This search determines the pressure that gives SiC (wurtzite) a lattice parameter c of 5.0418 Å within 0.0070 Å. Each run is a PBEsol calculation in ABINIT. No runs can be made at settings other than 0, 5, 10 and 20 GPa.

The initial run is at 20 GPa. It gives 4.9142 Å. So far the result is too low. It is known that pressure usually shortens the lattice parameters. This points to 5 GPa as the next setting, and it gives 5.0085 Å. The linear estimate from the last two runs is about −0.3 GPa. The closest setting that can be run is 0 GPa, and it gives 5.0450 Å. This meets the target: at 0 GPa, the result is 5.0450 Å, after three runs in total.

The following table gives every run described above, in chronological order.

| pressure (GPa) | c (Å) |
|---|---|
| 20 | 4.9142 |
| 5 | 5.0085 |
| 0 | 5.0450 |